### Share of C replaced by Si needed for a given lattice parameter a in C (diamond)

At which share of C replaced by Si does C (diamond) reach a lattice parameter a of 4.7023 Å, within 0.2000 Å? Runs with PBE in GPAW 26.7.0 answer this. The available settings are 0, 50, 87.5 and 100 %, and no others can be run.

At 50 % the result is 4.3864 Å.
Below target. One run does not show which way to go, so 87.5 % is tried next: 5.2008 Å.
Result of the search: no setting fits. The neighbours 50 % and 87.5 % bracket 4.7023 Å, but both lie outside the tolerance. Closest is 50 % with 4.3864 Å. A straight line through both results crosses 4.7023 Å at roughly 65 %.